We run SevenNet with SevenNet-l3i5 at several values of the biaxial strain in the (110) plane until the in-plane stress of HfSi2SnO8 (I-4m2) lies within 0.600 GPa of 2.755 GPa. Runs are possible only at -2, -1, +1 and +2 %, and the search therefore stays within this set.

The first run, at +2 %, gives 5.812 GPa. The current value is too high. Since more stretching needs more tensile stress, the search moves to −1 %, which gives −3.083 GPa. Drawing a straight line through the last two results, we expect the target at about +1.0 %. The run at +1 %, the nearest setting, yields 2.968 GPa. With this result inside the tolerance around the target of 2.755 GPa, the search concludes after three runs.